# Crystals of four elements screened for a target bulk modulus

Target: bulk modulus of 65 GPa, within 9 GPa, among 12 crystals of four elements. Method PET-OMAD-S, program UPET 0.3.1, one candidate per run.

The volume per atom of each candidate, taken from earlier calculations, is listed below.

| candidate | structure | volume per atom (Å³) |
|---|---|---|
| TaNbCN | P4/mmm | 10.7 |
| SrMg2InGe | I4mm | 24.9 |
| Y3Sc2AlN6 | P3m1 | 12.2 |
| CdPb3Se3S | R3m | 26.1 |
| Si4GeSnC6 | Cm | 11.5 |
| Si4GeSn2C5 | Pm | 13.2 |
| Ta3Nb3GaPt | R3 | 16.9 |
| Ti2Nb2C3N | I4/mmm | 10.4 |
| GaInAsP | Pm | 24.0 |
| GaAgHg2S4 | Pmn2_1 | 23.1 |
| LiTa2AgTe6 | C2/m | 24.8 |
| MgSc2AlAg4 | P4/mmm | 17.8 |

The selection was guided by earlier results for crystals of four elements, according to which those with a larger volume per atom mostly have a lower bulk modulus. The search begins with SrMg2InGe, which gives 41 GPa. This is too low, so a crystal with a smaller volume per atom is taken next: GaAgHg2S4, with 23.1 Å³. It gives 62 GPa. This matches the target within the tolerance, and the search ends with this crystal.